Finding a given electron affinity among films with (010) faces

The electron affinity of 14 films with (010) faces is calculated one by one with SCAN (VASP) until one reaches 3.60 eV within 0.10 eV. Input structures: relaxed with PBEsol.

From earlier calculations, band gap is already available for each candidate:

```
candidate,crystal structure,film,band gap (eV)
ZrHfO4(010),Pc,15.1 Å,3.924
Al4AsP3(010),Cm,9.8 Å,1.212
SnS(010),Pnma,8.1 Å,1.307
SiGeSn2O8(010),Cmm2,9.6 Å,1.098
Rb2S(010),Pnma,7.6 Å,1.784
Al2In3SbP4(010),Cm,8.2 Å,1.498
SrSiN2(010),P2_1/c,10.9 Å,2.488
Bi3SbTe3Se3(010),Cm,4.2 Å,1.507
CdPbO2(010),P2_1/m,8.0 Å,2.353
AlGa2In2As5(010),Cm,8.2 Å,1.349
Ge3TeSeS(010),Cm,7.9 Å,0.869
GaIn4AsP4(010),Cm,8.2 Å,1.470
HfO2(010),P2_1/c,10.3 Å,2.225
GaIn3N4(010),Cm,5.2 Å,0.679
```

The choice of candidates relies on earlier results for films with (010) faces, in which a larger band gap has mostly come with a smaller electron affinity.

1. SiGeSn2O8(010) first. Result 6.37 eV.
2. Above target, so larger band gap next: SrSiN2(010), band gap 2.488 eV, gives 1.26 eV.
3. Estimate by straight line: band gap ≈ 1.851 eV. Next Rb2S(010) (1.784 eV): 1.09 eV.
4. Rb2S(010) moved the result away from the target, against the rule of thumb. Band gap does not decide alone. Search continues. To bring the result up, Al4AsP3(010) is calculated next, with a smaller band gap of 1.212 eV. It gives 4.68 eV.
5. Linear estimate puts the band gap at about 1.384 eV, so AlGa2In2As5(010) (1.349 eV) is next. It gives 3.89 eV.
6. Above target. The next candidate, Bi3SbTe3Se3(010), has a larger band gap of 1.507 eV and returns 3.58 eV.

Accepted as the crystal looked for. Total: six runs.